Calculations with HISS in the unnamed plane-wave code are used to find which of 13 crystals of two elements has a mean nearest-neighbour distance of 1.92 Å to within 0.03 Å, treating one candidate at a time.

The following table lists the candidates with their previously known mean atomic mass.

<table>
<tr><th>candidate</th><th>structure</th><th>mean atomic mass (u)</th></tr>
<tr><td>AgPt2</td><td>I4/mmm</td><td>166.0</td></tr>
<tr><td>Sc3N2</td><td>R-3m</td><td>32.6</td></tr>
<tr><td>PtMo</td><td>Pmma</td><td>145.5</td></tr>
<tr><td>AlRu</td><td>CsCl type</td><td>64.0</td></tr>
<tr><td>Ir3Ge</td><td>I4/mcm</td><td>162.3</td></tr>
<tr><td>NiSe</td><td>rock salt</td><td>68.8</td></tr>
<tr><td>Al7Cu</td><td>Cmmm</td><td>31.6</td></tr>
<tr><td>RuGe</td><td>Pnma</td><td>86.8</td></tr>
<tr><td>Hf6Ta</td><td>I4/mmm</td><td>178.8</td></tr>
<tr><td>TaNb</td><td>R-3m</td><td>136.9</td></tr>
<tr><td>In2Ag</td><td>antifluorite</td><td>112.5</td></tr>
<tr><td>Li3N</td><td>ReO3 type</td><td>8.7</td></tr>
<tr><td>CuPt8</td><td>I4/mmm</td><td>180.5</td></tr>
</table>

Earlier results for crystals of two elements show that those with a higher mean atomic mass mostly have a larger mean nearest-neighbour distance. This guides the choice of candidates.

The first crystal taken up is TaNb, and its mean nearest-neighbour distance is found to be 2.82 Å. The result lies above the target. Moving to a lower mean atomic mass, the next candidate is Li3N (8.7 u), which gives 1.92 Å. The result matches the target of 1.92 Å within the tolerance, so this crystal is the one sought, found after two runs.